For Sc5Al2P7 (C2/m), find the biaxial strain in the (010) plane that gives an in-plane stress of -5.6 GPa, within 0.5 GPa. Method vdW-DF-cx, program SIESTA. Runs are possible only at -2, -1, +1 and +2 %.

Start at +1 %, giving 2.3 GPa.

The result so far is too high, and more stretching needs more tensile stress. -1 % is therefore next and gives -2.6 GPa.

A straight line through the last two results points to about -2.2 %. -2 % is the nearest setting and gives -5.6 GPa.

This lies within tolerance. No further runs are needed.